## A wanted formation energy within a set of crystals of space group P6/mmm that contain cobalt

The task is to find, among 12 crystals of space group P6/mmm that contain cobalt, one whose formation energy is -0.26 eV/atom to within 0.02 eV/atom. Each candidate is calculated in turn with SevenNet-l3i5 in SevenNet. Before starting, it helps to look at what is already known. The mean nearest-neighbour distance of each candidate has been calculated before and is given below.

<table>
<tr><th>candidate</th><th>mean nearest-neighbour distance (Å)</th></tr>
<tr><td>LaCo5</td><td>2.5360</td></tr>
<tr><td>ZrCo6Ge6</td><td>2.4588</td></tr>
<tr><td>MgCo6Si6</td><td>2.3642</td></tr>
<tr><td>TiCo6Ge6</td><td>2.4359</td></tr>
<tr><td>CoSn</td><td>2.6191</td></tr>
<tr><td>MgGa6Co6</td><td>2.4994</td></tr>
<tr><td>FeCoSn2</td><td>2.6222</td></tr>
<tr><td>YCo4B</td><td>2.2526</td></tr>
<tr><td>YCo5</td><td>2.5012</td></tr>
<tr><td>LaCo3Si2</td><td>2.4683</td></tr>
<tr><td>CoSi2</td><td>2.3679</td></tr>
<tr><td>TiCo6Si6</td><td>2.3523</td></tr>
</table>

Earlier results for crystals of space group P6/mmm that contain cobalt show that those with a larger mean nearest-neighbour distance mostly have a higher formation energy. We use this to guide the choice.

We start with FeCoSn2. Its formation energy is -0.10 eV/atom.

Too high. We therefore choose LaCo5, with a smaller mean nearest-neighbour distance of 2.5360 Å, and obtain -0.07 eV/atom.

This is a reminder that mean nearest-neighbour distance is only a guide. The result for LaCo5 went the wrong way, and the search goes on. To bring the result down, we pick a crystal with a smaller mean nearest-neighbour distance, namely TiCo6Ge6 at 2.4359 Å. The calculation gives -0.34 eV/atom.

A linear estimate from the last two results points to a mean nearest-neighbour distance near 2.4656 Å. The closest remaining candidate is LaCo3Si2 (2.4683 Å), which gives -0.66 eV/atom.

The result for LaCo3Si2 moved away from the target, against the rule of thumb. So mean nearest-neighbour distance is not all that counts, and we carry on with the search. Since we are below the target, we move to a larger mean nearest-neighbour distance. The candidate is YCo5 (2.5012 Å), and it gives -0.15 eV/atom.

Fitting a straight line through the last two points, we aim for a mean nearest-neighbour distance of about 2.4941 Å. That leads us to MgGa6Co6 (2.4994 Å), which gives -0.27 eV/atom.

So this crystal fits the target within the tolerance, and we stop here.